Finding the biaxial strain in the (110) plane that gives ZrHfO4 (P-4m2) a chosen in-plane stress

For ZrHfO4 (P-4m2), we search for the biaxial strain in the (110) plane that brings the in-plane stress to 6.45 GPa, accepting any result within 0.70 GPa. All runs use PBEsol in VASP 6.6.1. Runs are available at -1.6, -0.8, +0.8 and +1.6 % and at no other settings.

At -1.6 %, the starting point, the calculation yields -7.74 GPa. The value obtained so far is too low. Since more stretching needs more tensile stress, the next run uses -0.8 %, which gives -3.66 GPa. The last step did not go far enough, although its direction was right. A run further along, at +0.8 %, yields 3.31 GPa. Fitting a straight line through the last two runs, we expect the target near +1.52 %. The closest setting available is +1.6 %, and there the result is 6.32 GPa. This is within the tolerance, so the search is complete.